### Screening crystals of space group P4/nmm that contain bromine by band gap

Among 9 crystals of space group P4/nmm that contain bromine, we look for a band gap of 2.447 eV, with a tolerance of 0.090 eV. The band gap is calculated with rVV10 in the unnamed code, one crystal after another.

The formation energy of each candidate is known from previous calculations and is given in the table.

```
candidate	formation energy (eV/atom)
GeSnBr4	-0.795
BaSnBr4	-1.733
BiBrO	-1.376
AgPbBrO	-0.813
AgPbSeBr	-0.137
SnPbBr4	-0.987
AgPbSBr	-0.258
SrSnBr4	-1.613
CdSnBr4	-0.777
```

Among crystals of space group P4/nmm that contain bromine, a higher formation energy has in earlier results mostly gone with a smaller band gap, and we use this to pick the next candidate.

For SrSnBr4, the first candidate, the band gap is 2.294 eV. That falls short. A crystal with a lower formation energy is next, namely BaSnBr4 at -1.733 eV/atom, giving 2.430 eV. This is the crystal we were after, which ends the search after two runs.